For 12 crystals that contain scandium, the bulk modulus is computed one by one with PET-OMat-S using UPET, until a value of 34 GPa within 5 GPa is found. For each candidate, the formation energy from earlier calculations is given in the table below.

```
candidate	formation energy (eV/atom)
Sc2BiP (P6_3/mmc)	-1.08
Sc4InN5 (I4/m)	-1.50
Sc3PbB (Pm-3m)	-0.52
ScInN2 (P2/m)	-0.82
ScAlAs2 (P3m1)	-0.62
ScZr2InN4 (Cmmm)	-1.25
LuScC3N6 (Cm)	-0.82
ScBi (rock salt)	-0.65
ScIn4SbAs5N (P3m1)	-0.09
LuScGaAu (F-43m)	-0.70
YSc2InN4 (I-4m2)	-1.31
ScAlBi2 (R3m)	0.00
```

Earlier results for crystals that contain scandium show that a higher formation energy mostly goes with a lower bulk modulus. This is used to guide the choice of candidates. The first candidate is Sc3PbB, and its bulk modulus comes out as 83 GPa. The value exceeds the target. Next, ScIn4SbAs5N is chosen for its higher formation energy (-0.09 eV/atom), and 46 GPa is obtained. As the value lies above the target, ScAlBi2 is selected, having a higher formation energy of 0.00 eV/atom. It gives 35 GPa. This is the crystal that was sought, and the search ends after three runs.